Finding a target bulk modulus among crystals that contain thallium

Goal: a bulk modulus of 43.9 GPa, to within 1.0 GPa. The candidates are 13 crystals that contain thallium. MACE-MPA-0 calculations in MACE are run for one at a time.

Below is the mean nearest-neighbour distance of each candidate, taken from earlier calculations.

| candidate | mean nearest-neighbour distance (Å) |
|---|---|
| GdTlHg (P6_3/mmc) | 3.09 |
| LaTlSe2 (R-3m) | 3.13 |
| LiLa2ZnTl2 (P-6m2) | 3.04 |
| AlIn2TlSbAs3 (Cm) | 2.62 |
| GaTlAsP (Pmm2) | 2.49 |
| TlAgTe (P4/nmm) | 3.11 |
| TlSbS3 (Pnma) | 2.63 |
| Sc3TlB (Pm-3m) | 2.53 |
| TlCd3 (R-3m) | 3.16 |
| TlAgTe (P-6m2) | 3.06 |
| Sc3TlN (Pm-3m) | 2.43 |
| Li2TlCuO2 (I4mm) | 2.05 |
| ZrHfInTlO6 (Cm) | 2.06 |

Among crystals that contain thallium, a larger mean nearest-neighbour distance mostly goes with a lower bulk modulus. Earlier results show this. We use it to pick the next candidate. First up: LaTlSe2, with a bulk modulus of 34.5 GPa. Too low. We move to a smaller mean nearest-neighbour distance and pick LiLa2ZnTl2 (3.04 Å). The result is 37.5 GPa. That is too low. So a crystal with a smaller mean nearest-neighbour distance comes next: TlSbS3, whose mean nearest-neighbour distance is 2.63 Å. It gives 18.3 GPa. TlSbS3 did not follow the trend. Its result lies further from the target. Clearly mean nearest-neighbour distance is only part of the picture. The search goes on. Since the value is too low, ZrHfInTlO6 is chosen next for its smaller mean nearest-neighbour distance, 2.06 Å. It gives 43.8 GPa. This is within the tolerance. It is the crystal we were looking for.